**Rh3Te4 (C2/m): formation energy against share of Rh replaced by Ni**

At what share of Rh replaced by Ni does the formation energy of Rh3Te4 (C2/m) reach −0.1089 eV/atom, within 0.0100 eV/atom? To be settled by PBEsol calculations in SIESTA. We are restricted to 0, 33.3, 66.7 and 100 %. Any other setting cannot be run.

First run at 33.3 %: −0.2354 eV/atom. That is below the target. With only one point the direction is unclear, so a second run at 100 %, giving −0.1037 eV/atom. Inside the tolerance, so search finished. Total: two runs. For exactly −0.1089 eV/atom, interpolation between the runs gives a setting of about 97.4 %.